Using rSCAN in VASP, the band gap is calculated candidate by candidate until one of the 13 crystals that contain antimony comes within 0.09 eV of 2.29 eV. Before these calculations, the crystal structures had been relaxed with PBEsol. The mean atomic mass is already known for every candidate and is listed below.

```
candidate              mean atomic mass (u)
Al2Ga3Sb5 (Imm2)                      87.19
In5SbAs3P (P1)                        95.16
GaAlSb2 (P3m1)                        85.06
SnBiSbTe4 (I-4m2)                    137.12
AlIn2Sb2N (P3m1)                      85.69
TaSbSe5 (I4mm)                        99.65
AlSb (wurtzite)                       74.37
TaSbO4 (Pmn2_1)                       61.12
AlIn3Sb2P2 (Cm)                       84.61
ScNiSb (half-Heusler)                 75.14
Cd3Sb2 (Pn-3m)                       116.15
SbO2 (C2/c)                           51.25
BaMnSb2 (I4/mmm)                     108.95
```

The choice of candidates follows a pattern seen in earlier results for crystals that contain antimony: a higher mean atomic mass mostly comes with a smaller band gap. A first calculation for SbO2 yields a band gap of 2.66 eV. With the result too high, TaSbO4 follows, having a higher mean atomic mass of 61.12 u. It gives 2.32 eV. This is the crystal that was looked for, so the search ends here.